This section looks for a crystal among 11 crystals of space group Cm whose maximum zone-centre phonon frequency without LO shift is 709 cm⁻¹, give or take 20 cm⁻¹. Candidates are calculated one by one with PBEsol in the unnamed plane-wave code.

Earlier calculations give the volume per atom of each candidate, as listed below.

```json
[
  {"candidate": "In4SbAs2P", "volume per atom (Å³)": 28.978},
  {"candidate": "Zn2PbTe2Se", "volume per atom (Å³)": 29.873},
  {"candidate": "GaIn3Sb4", "volume per atom (Å³)": 33.054},
  {"candidate": "Al2In4P3N3", "volume per atom (Å³)": 18.012},
  {"candidate": "CdCu2PbTeS3", "volume per atom (Å³)": 23.472},
  {"candidate": "Ga2In2SbP3", "volume per atom (Å³)": 24.630},
  {"candidate": "Ga3SbN4", "volume per atom (Å³)": 12.713},
  {"candidate": "GaIn4Sb3As2", "volume per atom (Å³)": 30.657},
  {"candidate": "Si7Ge4Sn", "volume per atom (Å³)": 21.892},
  {"candidate": "Si5Ge3", "volume per atom (Å³)": 20.972},
  {"candidate": "Y3ScGa2N6", "volume per atom (Å³)": 14.670}
]
```

Among crystals of space group Cm, earlier results indicate that the volume per atom and the maximum zone-centre phonon frequency without LO shift tend to move in opposite directions. This is used to guide the choice. The first candidate is In4SbAs2P, with a maximum zone-centre phonon frequency without LO shift of 300 cm⁻¹. Since the result is below the target, the next candidate should have a smaller volume per atom. We pick Y3ScGa2N6 (14.670 Å³), which gives 708 cm⁻¹. That makes it the crystal the search was after, and it ends after two runs.